## Setting the uniaxial stress of Sc2O3 (R3m) through the strain along [1-100] under uniaxial stress

The uniaxial stress of Sc2O3 (R3m) should reach -0.5 GPa, within 0.1 GPa. The strain along [1-100] under uniaxial stress needed for this is found from rigid-ion Morse calculations in LAMMPS. Calculations are available only at the following settings: -1, -0.5, +0.5 and +1 %.

The run at +0.5 % comes first and gives 0.5 GPa. Because more stretching needs more tensile stress and the value so far is too high, -1 % is the setting to try next. It gives -1.0 GPa. A linear estimate from the last two runs points to about -0.50 %. The closest setting available is -0.5 %, which gives -0.5 GPa. This meets the target of -0.5 GPa: -0.5 % gives -0.5 GPa, after three runs.